The target was a band gap of 3.40 eV, within 0.01 eV, for RbAlO2 (Fd-3m), to be reached by choosing the biaxial strain in the (001) plane. The calculations were done with RPBE in SIESTA. Runs were possible only at 0, +0.8, +1.6 and +2.4 %.

At +2.4 %, the first result was 3.29 eV. The value from the first run, made at the edge of the available settings, was too low. This left settings on one side only. +1.6 % came next and gave 3.34 eV. A straight line through the last two runs reached the target at about +0.64 %. The nearest available setting was +0.8 %, which gave 3.40 eV. The result matched the target of 3.40 eV within the tolerance, and no further runs were made.